# Vanadium-doped crystals that contain oxygen: search for a set change in volume per atom

Among 9 vanadium-doped crystals that contain oxygen, a crystal with a change in volume per atom of -0.894 %, within 0.100 %, was sought. Candidates were calculated one after another with PBEsol in VASP.

The following table gives the distance to the site's neighbours of the candidates, as found in earlier calculations.

| candidate | crystal structure | defect | mean distance to neighbours (Å) |
|---|---|---|---|
| WMoO6 | P4/n | V-doped, cell of 32 atoms | 1.8251 |
| Li2ZrTeO6 | R3 | V-doped, cell of 40 atoms | 1.8928 |
| MgCdSn2O6 | R3 | V-doped, cell of 40 atoms | 1.9627 |
| Hf2SiGeO8 | I-4 | V-doped, cell of 24 atoms | 2.0976 |
| BPO4 | I-4 | V-doped, cell of 30 atoms | 1.7047 |
| Li2WO4 | spinel | V-doped, cell of 28 atoms | 1.7205 |
| Zr3SiO8 | P-43m | V-doped, cell of 48 atoms | 1.8256 |
| HfWO4 | Cmmm | V-doped, cell of 24 atoms | 2.0120 |
| MoO3 | ReO3 type | V-doped, cell of 32 atoms | 1.8739 |

Earlier results for vanadium-doped crystals that contain oxygen had shown that those with a larger distance to the site's neighbours mostly had a smaller change in volume per atom. This guided the choice of candidates.

1. First, V-doped Hf2SiGeO8 was calculated, giving -2.885 %.
2. A result that low called for a smaller distance to the site's neighbours. The next candidate, V-doped HfWO4, with a distance to the site's neighbours of 2.0120 Å, gave -1.347 %.
3. A linear estimate through the last two results suggested a distance to the site's neighbours near 1.9868 Å. The nearest remaining candidate, V-doped MgCdSn2O6 at 1.9627 Å, yielded -1.481 %.
4. Against the rule of thumb, the result for V-doped MgCdSn2O6 lay further from the target than before. The distance to the site's neighbours thus did not account for everything, and the search proceeded. Since the value was below the target, the search moved to a smaller distance to the site's neighbours with V-doped Li2ZrTeO6, at 1.8928 Å, which gave -0.940 %.

This crystal met the tolerance, and the search stopped after four runs.